Finding the share of Sn replaced by Pb at which SnTe (rock salt) reaches a target lattice parameter a

At which share of Sn replaced by Pb does the lattice parameter a of SnTe (rock salt) come to 6.426 Å, within 0.009 Å? Calculations with PBE, run in VASP 6.6.1, are used to settle this. Calculations are limited to a fixed set of settings, namely 0, 25, 50, 75 and 100 %.

The search begins at 0 %, where the calculation gives 6.407 Å. With the starting setting at the edge of what is available and its result below the target, the search can only proceed in one direction. It moves to 25 %, where the calculation returns 6.451 Å. No available setting meets the tolerance. The target of 6.426 Å lies between the results of the neighbouring settings 0 % and 25 %, but both miss it by too much. Of the two, 0 % comes closest with 6.407 Å, and linear interpolation places the target at roughly 11 %.